The pressure that brings the mean nearest-neighbour distance of InAuSeS (R3m) to 2.7058 Å ± 0.0030 Å is sought, using PBE in CP2K 2026.2. The available settings are limited to 0, 2, 4 and 6 GPa. No other values can be run.

Run 1 is at 2 GPa: 2.7244 Å. Pressure usually brings the atoms closer together. As the value is too high, 4 GPa is the next setting to try. It gives 2.7040 Å. The result lies within the tolerance, and no further runs are needed.